The ionisation energy should be 4.531 eV, within 0.020 eV. Candidates: 14 films that contain antimony, calculated in turn with PBEsol in VASP.

The candidates and their mean nearest-neighbour distances, as found in earlier calculations, are as follows.

```json
[
  {"candidate": "Al5SbAs2P2(010)", "crystal structure": "Imm2", "film": "8.1 Å", "mean nearest-neighbour distance (Å)": 2.41},
  {"candidate": "Bi3SbTe4Se2(010)", "crystal structure": "Cm", "film": "8.6 Å", "mean nearest-neighbour distance (Å)": 2.78},
  {"candidate": "BiSb(11-20)", "crystal structure": "R3m", "film": "6.7 Å", "mean nearest-neighbour distance (Å)": 2.86},
  {"candidate": "Ga3Sb2As(11-20)", "crystal structure": "P3m1", "film": "8.5 Å", "mean nearest-neighbour distance (Å)": 2.54},
  {"candidate": "Al4GaSb5(11-20)", "crystal structure": "R3m", "film": "8.7 Å", "mean nearest-neighbour distance (Å)": 2.66},
  {"candidate": "Al5Sb3As2(100)", "crystal structure": "I-4m2", "film": "4.2 Å", "mean nearest-neighbour distance (Å)": 2.51},
  {"candidate": "Al2Ga3Sb3As2(010)", "crystal structure": "Cm", "film": "6.3 Å", "mean nearest-neighbour distance (Å)": 2.51},
  {"candidate": "B3SbAs2(11-20)", "crystal structure": "P3m1", "film": "7.0 Å", "mean nearest-neighbour distance (Å)": 2.06},
  {"candidate": "AlInSbAs(11-20)", "crystal structure": "P3m1", "film": "13.0 Å", "mean nearest-neighbour distance (Å)": 2.55},
  {"candidate": "BiSbSe3(010)", "crystal structure": "Cc", "film": "11.2 Å", "mean nearest-neighbour distance (Å)": 2.68},
  {"candidate": "Li2NbSbO6(010)", "crystal structure": "Amm2", "film": "10.0 Å", "mean nearest-neighbour distance (Å)": 1.89},
  {"candidate": "SrZn2Sb2(11-20)", "crystal structure": "P-3m1", "film": "4.5 Å", "mean nearest-neighbour distance (Å)": 2.76},
  {"candidate": "ZnSiSbAs(11-20)", "crystal structure": "–", "film": "8 Å, As at the surface", "mean nearest-neighbour distance (Å)": 2.40},
  {"candidate": "Al2Ga3Sb4P(100)", "crystal structure": "Imm2", "film": "4.2 Å", "mean nearest-neighbour distance (Å)": 2.53}
]
```

In earlier results for films that contain antimony, mean nearest-neighbour distance and ionisation energy mostly move in opposite directions: a larger mean nearest-neighbour distance goes with a lower ionisation energy. The next candidate is chosen on that basis.

1. Li2NbSbO6(010) is calculated first and gives 7.568 eV.
2. Too high. Bi3SbTe4Se2(010), whose mean nearest-neighbour distance is 2.78 Å, is larger in mean nearest-neighbour distance and gives 4.724 eV.
3. From the last two results on a straight line, the target lies at about 2.84 Å in mean nearest-neighbour distance. The run on BiSb(11-20) (2.86 Å) gives 4.533 eV.

This crystal is the one that was looked for, and the search ends.